Adjusting biaxial strain in the (0001) plane to reach a target band gap in B2SbAs (P3m1)

Target for this search: a band gap of 0.579 eV for B2SbAs (P3m1), within 0.004 eV, set by choosing the biaxial strain in the (0001) plane. The runs are done with PBE in VASP 6.6.1. For now, the runs are limited to the settings -2.4, -1.6, -0.8 and 0 %.

At 0 %, the first result is 0.591 eV. Starting from an end setting gave a result that is too high. The search therefore proceeds in the one direction left open, to -1.6 %, where the result is 0.538 eV. With the target between the values at -1.6 % and 0 %, a run at -0.8 % follows, giving 0.569 eV. No available setting gives a result within the tolerance. The target 0.579 eV falls between the results for -0.8 % and 0 %, two neighbours, and -0.8 % comes closest at 0.569 eV. Interpolating in a straight line gives about -0.44 %.